To find the volume per atom at which Mn (Pm-3m) has a pressure of -11.6 GPa (within 1.0 GPa), calculations were run with BLYP using VASP 6.6.1. Within this data set, results can only be looked up at 11.908, 12.403, 12.404 and 13.396 Å³.

The search starts at 11.908 Å³, where the result is 8.7 GPa.

The value so far is too high. Since a smaller volume means a higher pressure, the next run uses 12.403 Å³, which gives 0.3 GPa.

A linear estimate from the last two runs gives about 13.104 Å³. The next run is therefore at 13.396 Å³, the nearest available setting, and the result is -12.1 GPa.

The result is within the tolerance, so the search stops here.